Ti2N (I4_1/amd): volume per atom controlled by biaxial strain in the (001) plane

For Ti2N (I4_1/amd), the biaxial strain in the (001) plane is sought at which the volume per atom equals 12.508 Å³ within 0.020 Å³. All runs use AM05 in SIESTA 5.4.2. Runs exist for -0.75, 0, +0.75 and +1.5 % only.

The search begins at 0 %, with a result of 12.372 Å³.

It is known that stretching a crystal usually gives it more volume. With the current value too low, the next run uses +0.75 % and yields 12.501 Å³.

Here the result is close enough to 12.508 Å³ to fall within the tolerance, which ends the search.